Search among crystals that contain titanium for a set mean nearest-neighbour distance

Question: which of 14 crystals that contain titanium has a mean nearest-neighbour distance of 2.9084 Å, within 0.0300 Å? The mean nearest-neighbour distance is calculated for one candidate at a time, with vdW-DF3-opt1 in Quantum ESPRESSO.

The mean atomic mass, already known, is listed for each candidate:

```
candidate	structure	mean atomic mass (u)
TiMnIrGe	F-43m	91.9
BaTiO3	P4mm	46.6
TiTe2	CdI2 type	101.0
TiTa	WC type	114.4
Ti2Nb4C3	P-3m1	55.9
TiTa	P-3m1	114.4
TiTa	P-6m2	114.4
Ba2TiSnO6	Fm-3m	53.7
TiS	NiAs type	40.0
TiTe2	P6_3/mmc	101.0
TiAl2Ru	F-43m	50.7
Ti3In	P4/mmm	64.6
SrTiO3	R-3c	36.7
Ti3Sn	Cu3Au type	65.6
```

For crystals that contain titanium, earlier results link a higher mean atomic mass with a larger mean nearest-neighbour distance in most cases. Candidates are picked with this in mind. Run 1 is Ti3In. Result: 2.8037 Å. To bring the value up, Ti3Sn is chosen (mean atomic mass 65.6 u, higher). Result: 2.9103 Å. This crystal fits the target, and the search ends after two runs.